## Setting the distance to the site's neighbours of TiS (NiAs type) by adjusting the share of S replaced by Se

We look for the share of S replaced by Se that brings the distance to the site's neighbours of TiS (NiAs type) to 2.5024 Å, allowing a deviation of 0.0100 Å. Each run uses r2SCAN in the unnamed plane-wave code. Runs are possible at 0, 4.17, 6.25 and 12.5 % and at no other setting.

The search begins with a run at 12.5 %, which gives 2.5603 Å. Next comes 6.25 %, which gives 2.5544 Å. It is chosen because the first run, made at the extreme setting, gave a value that was too high, so only settings on the opposite side are left to try. Since the last step helped but fell short, the next run goes further, to 4.17 %, and gives 2.5499 Å. We are moving the right way but have not arrived yet, so we continue to 0 %. The result is 2.4760 Å. Since 0 % and 4.17 % are neighbouring settings whose results enclose the target of 2.5024 Å, and neither result falls within the tolerance, no available setting meets the target. We report 0 %, which comes closest with 2.4760 Å. A straight line between the two results puts the target at about 1.5 %.